## Which of the crystals with the antifluorite structure has the required elastic constant C12?

Which of 14 crystals with the antifluorite structure has an elastic constant C12 of 161.3 GPa, to within 6.0 GPa? The elastic constant C12 is calculated with SevenNet-0 in SevenNet, one candidate at a time.

Earlier calculations have provided the mean nearest-neighbour distance for every candidate. These are collected in the following table.

```
candidate,mean nearest-neighbour distance (Å)
Mg2Si,2.76
In2Cd,3.03
Al2Ni,2.44
Mg2Sn,2.95
Al2Au,2.63
Fe2Ni,2.35
V2Ni,2.41
Hf2Co,2.68
Co2P,2.24
Be2Ge,2.36
Al2Pt,2.58
Rb2O,2.97
K2O,2.80
In2Au,2.90
```

Earlier results for crystals with the antifluorite structure show that those with a larger mean nearest-neighbour distance mostly have a lower elastic constant C12. We use this to guide the choice.

The first candidate is In2Au, whose elastic constant C12 comes out at 40.3 GPa.

The result is below the target. The next candidate should have a smaller mean nearest-neighbour distance, and Fe2Ni, at 2.35 Å, gives 115.7 GPa.

The target has not been reached, and so the next choice is Co2P, with a smaller mean nearest-neighbour distance (2.24 Å). This gives 162.8 GPa.

So this is the crystal we were seeking, and no further candidates need be examined.